This search covers 17 crystals that contain oxygen. The target is a mean nearest-neighbour distance of 1.9047 Å, within 0.0300 Å. PBE calculations in Quantum ESPRESSO 7.5 are run for one candidate at a time. The table below lists the mean atomic mass of each candidate, which is already known.

<table>
<tr><th>candidate</th><th>structure</th><th>mean atomic mass (u)</th></tr>
<tr><td>CdTiO3</td><td>R-3</td><td>42</td></tr>
<tr><td>NaLiIn2O2</td><td>P4/mmm</td><td>49</td></tr>
<tr><td>Sc2AlGaO6</td><td>Cm</td><td>28</td></tr>
<tr><td>VZn4AlO8</td><td>P2/m</td><td>33</td></tr>
<tr><td>LaTi2BiO6</td><td>R32</td><td>54</td></tr>
<tr><td>Ca4ZnO5</td><td>I4/mmm</td><td>31</td></tr>
<tr><td>Zr2HfGeO8</td><td>P-42m</td><td>47</td></tr>
<tr><td>Nb2AsPO10</td><td>P-4m2</td><td>32</td></tr>
<tr><td>TiSiCO6</td><td>P2</td><td>20</td></tr>
<tr><td>MgZnCd2O4</td><td>P3m1</td><td>47</td></tr>
<tr><td>Al3InO6</td><td>Cm</td><td>29</td></tr>
<tr><td>MgHfZn3O6</td><td>R3m</td><td>45</td></tr>
<tr><td>BaSc2ZrO6</td><td>R32</td><td>41</td></tr>
<tr><td>NaLi3C2O6</td><td>C2/m</td><td>14</td></tr>
<tr><td>In2MoO6</td><td>P4_2/mnm</td><td>47</td></tr>
<tr><td>HfTiPb2O6</td><td>Imm2</td><td>74</td></tr>
<tr><td>LuScTa2O8</td><td>Imm2</td><td>59</td></tr>
</table>

The choice of candidates follows a trend seen in earlier results for crystals that contain oxygen. In these, a higher mean atomic mass usually comes with a larger mean nearest-neighbour distance.

1. The first candidate is LaTi2BiO6. Its mean nearest-neighbour distance comes out as 2.1039 Å.
2. Too high, so we move to a lower mean atomic mass. The candidate is CdTiO3, at 42 u. The calculation yields 1.9618 Å.
3. The result exceeds the target. So we choose BaSc2ZrO6, whose mean atomic mass is lower at 41 u. Its result is 2.0715 Å.
4. BaSc2ZrO6 does not follow the rule of thumb. Its result lies further from the target, so other factors besides mean atomic mass matter. With the value above the target, we turned to Sc2AlGaO6, whose mean atomic mass is lower at 28 u, giving 1.9119 Å.

This matches the target of 1.9047 Å within the tolerance. It is the crystal that was sought.